This search aims to identify, among 14 crystals that contain niobium, one whose formation energy equals -0.5772 eV/atom within 0.0700 eV/atom. The formation energy of each candidate is computed individually with PBEsol in the unnamed plane-wave code. The volume per atom of each candidate is known from earlier calculations and is listed below.

| candidate | structure | volume per atom (Å³) |
|---|---|---|
| NbMnC | Pnc2 | 11.602 |
| Nb2AlC | R-3m | 14.572 |
| HfNbN | P4/nmm | 13.790 |
| Nb2GaC | R3m | 14.143 |
| Nb7W | Im-3m | 17.199 |
| Ta2NbCo2Cu | I4/mmm | 13.948 |
| NbRu4Mo | C2/m | 14.568 |
| Nb2Co7WMo3 | R3m | 12.593 |
| NbMoN2 | P-6m2 | 10.267 |
| ZrTi2NbN4 | P4/mmm | 10.330 |
| TiNbAlC | P-6m2 | 13.911 |
| TaNbAs2O10 | Pm | 12.499 |
| Ta7NbN8 | P-6m2 | 10.439 |
| NbAs2 | C2/m | 17.707 |

In earlier results for crystals that contain niobium, the formation energies and volumes per atom mostly rise together: a larger volume per atom goes with a higher formation energy. The search draws on this. The search starts with HfNbN, for which the calculation gives -1.2126 eV/atom. Because the result lies below the target, the choice falls on a crystal with a larger volume per atom, namely Nb7W (17.199 Å³). The calculated value is -0.0131 eV/atom. Since the value exceeds the target, the next candidate should have a smaller volume per atom. The calculation for Nb2AlC, whose volume per atom is 14.572 Å³, gives -0.4862 eV/atom. A linear estimate through the last two points indicates a volume per atom of about 14.067 Å³ for the target. The remaining candidate nearest to this is Nb2GaC, at 14.143 Å³, which gives -0.6134 eV/atom. This lies within the tolerance, and the crystal is accordingly the one being looked for.